We look for the crystal among 10 films that contain titanium whose density of states near the Fermi level is 1.7 states/eV per atom, within 0.1 states/eV per atom, and calculate the density of states near the Fermi level of one candidate at a time with PBE in Quantum ESPRESSO. The table below collects the mean nearest-neighbour distance of every candidate, taken from earlier calculations.

```
candidate	crystal structure	film	mean nearest-neighbour distance (Å)
Zr3Ti2N5(100)	C2/m	14.2 Å	2.1308
Ti2CN(10-10)	P-3m1	5.2 Å	2.0536
TiW(010)	Cmmm	11.4 Å	2.7027
TiTa(010)	Cmmm	18.6 Å	2.7776
Ti2BrN(11-20)	P-6m2	7.7 Å	2.2009
TiNbGe4(110)	F222	4.4 Å	2.5468
Ti3NbN4(110)	P4/mmm	6.5 Å	2.0624
Hf3TiC2N2(110)	P4mm	9.1 Å	2.1599
Ti3Nb(100)	I4/mmm	6.0 Å	2.7269
ZrTiN2(100)	C2/m	6.7 Å	2.1267
```

The choice follows a trend from earlier results for films that contain titanium: those with a larger mean nearest-neighbour distance mostly have a higher density of states near the Fermi level.

We begin with Ti2CN(10-10) and obtain 0.8 states/eV per atom.

To raise the result, the next candidate is TiNbGe4(110), whose mean nearest-neighbour distance of 2.5468 Å is larger. It gives 0.5 states/eV per atom.

The result for TiNbGe4(110) runs against the rule of thumb and moves away from the target. Since the mean nearest-neighbour distance is not the whole story, the search carries on. To raise the result, the next candidate is TiTa(010), whose mean nearest-neighbour distance of 2.7776 Å is larger. It gives 1.8 states/eV per atom.

This crystal fits the target of 1.7 states/eV per atom, and the search concludes after three runs in total.